Which strain along [111] under uniaxial stress brings the minimum direct gap of MgO (rock salt) to 6.19 eV, within 0.02 eV? Calculations with HSE06@PBE, carried out in GPAW 26.7.0, settle this. The calculations start from structures relaxed with another method, PBEsol. The settings open to calculation are 0, +1, +2 and +3 %.

The first run, at 0 %, gives 6.52 eV. With the first run at the edge of the range and its value too high, one side of the range is closed. The next run is at +1 %. Its value is 6.41 eV. By a linear estimate, the target lies at about +3.0 %. The closest setting we can use is +3 %, which gives 6.18 eV. This value is close enough to the target of 6.19 eV. No further run is needed.